### Tuning the minimum direct gap of In2O3 (R-3c) by varying the thickness of a film with (0001) faces

To find the thickness of a film with (0001) faces at which In2O3 (R-3c) has a minimum direct gap of 2.689 eV (within 0.020 eV), I ran HSE06@PBE calculations in GPAW 26.7.0. Before these calculations, the structures had been relaxed with PBEsol. We can run the calculations at 7.3, 9.7, 12.1 and 14.6 Å and at no other setting.

A first calculation at 14.6 Å returns 2.626 eV. The first result, taken at the outermost setting, was under the target. The search can only move one way from there, so 12.1 Å followed, giving 2.678 eV. This is close enough to 2.689 eV, and the search ends after two runs.